Mean nearest-neighbour distance of Ga4TeSe3 (P3m1) as a function of share of Se replaced by S

The question is at which share of Se replaced by S the mean nearest-neighbour distance of Ga4TeSe3 (P3m1) comes to 2.4304 Å to within 0.0040 Å. It is answered by calculations with PBE+D3(BJ) in the unnamed plane-wave code. Calculations can be carried out at the following settings only: 0, 33.3, 50, 83.3 and 100 %.

An initial run at 50 % returns 2.4543 Å. The value exceeds the target, and one run does not show which way to go, so 83.3 % is tried next. It gives 2.4291 Å.

The result agrees with the target of 2.4304 Å to within the tolerance, so the search is complete after two runs. By interpolation between the runs, the setting for exactly 2.4304 Å is about 81.6 %.